For Ta5Ag3 (C2/m), which biaxial strain in the (010) plane brings the mean nearest-neighbour distance to 2.6964 Å, give or take 0.0020 Å? We find out by running r2SCAN in VASP. Only the settings -0.8, 0, +0.8 and +1.6 % can actually be computed here.

We start at -0.8 % and get 2.6779 Å.

The current value is too low. From physics, stretching a crystal usually moves its atoms apart, so the search moves on to 0 %. The result is 2.6968 Å.

This lands close enough to 2.6964 Å, and we stop.

Between the runs, interpolation suggests 2.6964 Å is reached precisely at about -0.017 %.